We want to know at which biaxial strain in the (100) plane the mean nearest-neighbour distance of GeSn3O8 (Immm) comes to 1.9886 Å, allowing 0.0006 Å either way. SevenNet-l3i5+D3(BJ) calculations in SevenNet 0.13.0 will tell us. In this exercise, calculations are limited to 0, +0.5, +1 and +1.5 %.

At +0.5 %, the first calculation gives 1.9842 Å.

So far the value is too low. Since stretching a crystal usually moves its atoms apart, the next run uses +1 %, which gives 1.9884 Å.

This lies within the tolerance of the target, so no further runs are needed.